**Which biaxial strain in the (001) plane gives ScTaO4 (Cmmm) the wanted maximum zone-centre phonon frequency without LO shift**

The question for ScTaO4 (Cmmm) is which biaxial strain in the (001) plane gives a maximum zone-centre phonon frequency without LO shift of 812 cm⁻¹ within 3 cm⁻¹. Runs with PBE in VASP 6.6.1 settle it. The available runs cover -3.6, -2.4, -1.2 and 0 % and no other settings.

The first run, at 0 %, gives 791 cm⁻¹. Run one was made at the edge of the available settings. Its value was too low, which leaves settings on one side only. Setting -1.2 % comes next and gives 814 cm⁻¹. The result is close enough to 812 cm⁻¹, and no further runs are needed. Exactly 812 cm⁻¹ would occur at about -1.10 %, interpolated between the runs.